Finding the share of B replaced by C that gives Ta2B (I4/mcm) a chosen lattice parameter a

At which share of B replaced by C does the lattice parameter a of Ta2B (I4/mcm) come to 5.5727 Å, within 0.0200 Å? We answer this with r2SCAN calculations in the unnamed plane-wave code. The search is limited to the settings 0, 25, 50, 75 and 100 %.

We start at 50 %. The result is 5.6713 Å. The value lies above the target. The direction is not yet known. So we try 100 %, which gives 5.5256 Å. From the last two runs, a straight line gives about 84 %. We take 75 %, the nearest setting. It returns 5.6072 Å. Setting 75 % and setting 100 % sit next to each other. Their results enclose 5.5727 Å. Neither is within the tolerance. We report 75 %, which gives 5.6072 Å. The target would be reached at about 86 % by linear interpolation.